Our target is a mean nearest-neighbour distance of 2.559 Å for SrO (rock salt), within 0.001 Å. We vary the biaxial strain in the (111) plane and calculate each setting with PBEsol in Quantum ESPRESSO 7.5. At present the workflow accepts just the settings -1, -0.5, 0, +0.5 and +1 %.

At 0 %, the first calculation yields 2.561 Å.

The last run leaves the value too high. It is known that stretching a crystal usually moves its atoms apart. Accordingly, the next run takes -0.5 %, giving 2.556 Å.

Neither -0.5 % nor 0 % reaches the tolerance, although 2.559 Å lies between their results. The search therefore stops with 0 % as the nearest setting, giving 2.561 Å, and estimates by a straight line that the target falls at about -0.20 %.